# Finding the biaxial strain in the (010) plane at which W2Mo2Te3S5 (Cm) reaches a chosen mean nearest-neighbour distance

The aim here is to find the biaxial strain in the (010) plane at which the mean nearest-neighbour distance of W2Mo2Te3S5 (Cm) reaches 2.472 Å, within 0.001 Å. This is done with calculations using PBE+D3(BJ) in VASP. Calculations can only be carried out at the following settings: -1.5, -0.75, 0, +0.75 and +1.5 %.

The search starts at 0 %, where the result is 2.478 Å.
At this stage the value is too high. Since stretching a crystal usually moves its atoms apart, the search moved to -0.75 %, and the calculation there gave 2.472 Å.
With this value inside the tolerance, the search is finished.